### Screening crystals of four elements by maximum zone-centre phonon frequency without LO shift

We look for a crystal among 11 crystals of four elements with a maximum zone-centre phonon frequency without LO shift of 559 cm⁻¹. A deviation of up to 20 cm⁻¹ is accepted. Each candidate is calculated separately with MACE at the MACE-MPA-0+D3(BJ) level.

Earlier calculations give the bulk modulus of each candidate. The table below lists them.

| candidate | bulk modulus (GPa) |
|---|---|
| BaSrHf2O6 (Fm-3m) | 167.8 |
| SrZrAl2O6 (P4/mmm) | 194.6 |
| Ga6SbAsP4 (Cm) | 79.0 |
| Y2ScInN4 (P2/m) | 173.8 |
| TiSnSe2S2 (P3m1) | 32.8 |
| BaCaTi2O6 (P4mm) | 125.8 |
| Al4As2PN (I-4) | 108.8 |
| SrCaHf2O6 (P4/mmm) | 173.2 |
| Ca2SiGeN4 (I-4) | 132.5 |
| CsCdAs3O6 (R3) | 21.0 |
| HfTiPb2O6 (Amm2) | 126.6 |

In earlier results for crystals of four elements, candidates whose bulk modulus is higher mostly have a maximum zone-centre phonon frequency without LO shift that is higher. We rely on this when choosing.

The first candidate is BaCaTi2O6. Its maximum zone-centre phonon frequency without LO shift comes out as 762 cm⁻¹. Since the value is too high, we look for a lower bulk modulus. Ga6SbAsP4 has 79.0 GPa. It gives 370 cm⁻¹. A straight line through the last two points hits the target near a bulk modulus of 101.6 GPa. The best remaining match is Al4As2PN, at 108.8 GPa. Its result is 558 cm⁻¹. This crystal matches the target within the tolerance. The search is done.